The minimum direct gap across crystals of space group P4mm that contain oxygen: finding a match to a target

We have 10 crystals of space group P4mm that contain oxygen and want one with a minimum direct gap of 1.7 eV, give or take 0.1 eV. The minimum direct gap is obtained from PBE+D3(BJ) calculations in the unnamed code, for one candidate after another. The mean atomic mass is already known for every candidate and is listed below.

| candidate | mean atomic mass (u) |
|---|---|
| MgHfO3 | 50 |
| KBiO2 | 70 |
| MgSnO2 | 44 |
| ZrZnBr2O2 | 58 |
| SrZrBr2O2 | 62 |
| CdSnO2 | 66 |
| LiBiO2 | 62 |
| KNbO3 | 36 |
| MgSnO3 | 38 |
| Zn3Pb5O8 | 85 |

Earlier results for crystals of space group P4mm that contain oxygen show that those with a higher mean atomic mass mostly have a smaller minimum direct gap. This guides the choice of the next candidate.

The first candidate is CdSnO2, with a minimum direct gap of 1.1 eV.

To bring the value up, we pick MgHfO3, whose mean atomic mass of 50 u is lower. This yields 2.4 eV.

From a straight line through the last two results, the target should lie at a mean atomic mass of about 59 u. Among the remaining crystals, ZrZnBr2O2 is closest with 58 u. Its result is 1.6 eV.

This result is within the tolerance of the target value, so the search stops, having needed three runs.